The aim here is to find the biaxial strain in the (001) plane at which ZrSi (Pnma) has a volume per atom of 16.925 Å³, give or take 0.080 Å³. Each run uses PET-OMat-S in UPET 0.3.1. For this, the options are -3, -1.5, 0, +1.5 and +3 %, with nothing outside that list.

We start at +1.5 %, which gives 18.115 Å³. The current value is too high. It is known that stretching a crystal usually gives it more volume, so 0 % is the sensible next setting. It gives 17.719 Å³.

A straight line through the last two runs reaches the target at about -3.0 %. The nearest available setting is -3 %, which gives 16.942 Å³. That falls within tolerance, which finishes the search in three runs.